Calculations with PET-OMat-S+D3(BJ) in UPET are used to determine the share of N replaced by C at which Si3N4 (P6_3/m) has a distance to the site's neighbours of 1.827 Å, within 0.005 Å. Runs can be carried out at 0, 3.12, 6.25 and 12.5 %, and at no other settings.

A first calculation is made at 3.12 % and gives 1.792 Å. A second run at 6.25 % serves to find the direction, as the first value is too low. This run yields 1.801 Å. A straight line through the last two runs reaches the target at about 15.3 %. The nearest available setting is 12.5 %, which gives 1.825 Å. This lies within the tolerance, and the search ends.